The search looked for a shear modulus of 21.4 GPa, within 2.0 GPa, among 9 crystals of space group P-3m1. Each candidate was calculated in turn in UPET at the PET-OMat-S level.

The following table lists the mean nearest-neighbour distance of every candidate, as obtained in earlier calculations.

| candidate | mean nearest-neighbour distance (Å) |
|---|---|
| MnNiP2 | 2.3217 |
| Mn3CdTe4 | 2.8901 |
| YScMn2O6 | 1.9953 |
| TlIr2Si2 | 2.4219 |
| AgAuSn2 | 2.8340 |
| LiIrS2 | 2.4696 |
| AlFe2Sn | 2.5166 |
| Nb2GaAsS4 | 2.5162 |
| Co3Cu | 2.4589 |

In earlier results for crystals of space group P-3m1, those with a larger mean nearest-neighbour distance tended to have a lower shear modulus. Candidates were chosen with this in mind.

The first candidate was AlFe2Sn, whose shear modulus came out as 64.7 GPa. The value lay above the target, so Mn3CdTe4, with a larger mean nearest-neighbour distance (2.8901 Å), followed. It gave 11.9 GPa. The straight line through the last two points reached the target at a mean nearest-neighbour distance near 2.8229 Å. The next candidate was therefore AgAuSn2, whose mean nearest-neighbour distance is 2.8340 Å. It gave 14.0 GPa. The search stopped at this point. Its guiding rule, applied to the results obtained so far, pointed to a mean nearest-neighbour distance between 2.5166 Å and 2.8340 Å. No untried candidate had a mean nearest-neighbour distance in that interval. The nearest value found was 14.0 GPa, for AgAuSn2.